This search covers 14 crystals that contain silicon. The target is a minimum direct gap of 4.618 eV, within 0.100 eV. optB88-vdW calculations in CP2K are run for one candidate at a time. Before these calculations, all structures had been relaxed with PBE.

The following table gives the mean atomic mass of all candidates. These values were available before the search.

```
candidate    structure  mean atomic mass (u)
SiGe5N8            I-4                    36
SiSn3O8           C2/m                    43
Si3N4           P6_3/m                    20
SiC           wurtzite                    20
Si2SnO6           C222                    30
SiC        zinc blende                    20
HfSiC2            P3m1                    58
Si13Ge             R3m                    31
TiSi2O6           C222                    22
Ti3SiO8           C2/m                    25
SiGe4             C2/m                    64
SiGe3O8           C2/m                    31
Si3Ge3N8            R3                    30
TiSiC2          P6_3mc                    25
```

For crystals that contain silicon, earlier results link the mean atomic mass and the minimum direct gap. Where the mean atomic mass is higher, the minimum direct gap is mostly smaller. This guides the selection. The calculation for Si3Ge3N8 comes first. It yields 2.959 eV. The target is higher than this result. A candidate with a lower mean atomic mass is therefore chosen. Si3N4, at 20 u, gives 4.592 eV. This crystal meets the requirement. The search ends after two runs.